**Screening crystals that contain aluminium by minimum direct gap**

GLLB-SC calculations in GPAW are run on 14 crystals that contain aluminium, one at a time, until one shows a minimum direct gap of 7.256 eV within 0.300 eV. The crystal structures had been relaxed with PBE+D3(BJ) before these calculations.

The table lists the known mean atomic mass of every candidate.

\begin{tabular}{lrr}
\hline
candidate & structure & mean atomic mass (u) \\
\hline
Al2SeS & P-6m2 & 41.2 \\
Al2SeS & P3m1 & 41.2 \\
AlH3O3 & P2\_1/c & 11.1 \\
AlClO & Pmmn & 26.1 \\
AlBN2 & P-6m2 & 16.5 \\
AlB2N3 & P6\_3/mmc & 15.1 \\
Al8Se5S3 & Pm & 44.2 \\
NbAlBr2N2 & Pm & 51.3 \\
AlB7N8 & Cmm2 & 13.4 \\
AlCuF4 & Cmmm & 27.8 \\
AlIO & Pmmn & 56.6 \\
AlAuCl4 & C2/m & 61.0 \\
AlCuI3Br & Cm & 91.9 \\
Al4Te2SeS & P3m1 & 59.3 \\
\hline
\end{tabular}

The choice follows a trend from earlier results for crystals that contain aluminium: where the mean atomic mass is higher, the minimum direct gap is mostly smaller.

1. The first candidate is Al8Se5S3, with a minimum direct gap of 2.231 eV.
2. The result lies below the target. A crystal with a lower mean atomic mass comes next, AlH3O3 (11.1 u), and gives 9.441 eV.
3. A straight line through the last two results puts the target at a mean atomic mass of about 21.1 u. Of the remaining candidates, AlBN2 comes nearest (16.5 u) and gives 5.302 eV.
4. A straight line through the two latest results reaches the target at a mean atomic mass near 14.0 u. AlB7N8 has the closest mean atomic mass of the remaining crystals, 13.4 u, and yields 7.061 eV.

That matches the target of 7.256 eV, and the search among the crystals stops here.